Crystals that contain indium: selection by mean nearest-neighbour distance

Candidates: 12 crystals that contain indium. Target mean nearest-neighbour distance 2.5151 Å ± 0.0300 Å. One calculation per candidate, MACE-MPA-0+D3(BJ), MACE 0.3.16. Known mean atomic mass for all candidates:

```
candidate   structure  mean atomic mass (u)
Y2Sc3InN6          Cm                    43
Al3InO6            Cm                    29
AlIn3Cu4O8       C2/m                    47
AlInAs2         F-43m                    73
Sc4InN5          R-3m                    36
InAlSb2         F-43m                    96
AlGa6InN8       P-42m                    42
In2CuAgS4       P-4m2                    66
InSiCN           P3m1                    42
Al6GaInAs8         P1                    59
GaIn7As2P6         Pm                    76
AlGaInSb3          Cm                    96
```

Earlier results for crystals that contain indium show that a higher mean atomic mass mostly goes with a larger mean nearest-neighbour distance. This guides the choice of candidates here.

In2CuAgS4 first. Result 2.4214 Å. To bring the result up, AlInAs2 is calculated next, with a higher mean atomic mass of 73 u. It gives 2.5059 Å. This crystal fits. No further candidates checked.